Using PET-OMat-S in UPET 0.3.1, we searched for the share of Ge replaced by C at which the lattice parameter b of SiGe (Imm2) equalled 9.78 Å within 0.10 Å. The available settings were 0, 16.7, 66.7, 83.3 and 100 %, and no calculations were made between or beyond them.

The first run, at 16.7 %, gave 11.46 Å. The value was too high. Since one run could not tell us the direction, we tried 83.3 % next and obtained 9.84 Å. With the result inside the tolerance around the target of 9.78 Å, the search finished after two runs.